### The pressure at which TiSi2 (Fddd) reaches the wanted lattice parameter a

You wanted to know what pressure brings the lattice parameter a of TiSi2 (Fddd) to 4.774 Å, give or take 0.002 Å. I ran SevenNet-l3i5 calculations in SevenNet to find out. Bear in mind that the only settings available for runs are 0, 1.5, 3 and 4.5 GPa.

To begin with I did a run at 0 GPa and got 4.805 Å. Because pressure usually shortens the lattice parameters, a value that is too high tells you which side of the range to search. I therefore went to 1.5 GPa and got 4.789 Å. Fitting a straight line to the last two runs points to about 2.9 GPa. The run at 3 GPa, as close to that as the settings allow, gave 4.774 Å. That falls within the tolerance, so no further runs were needed.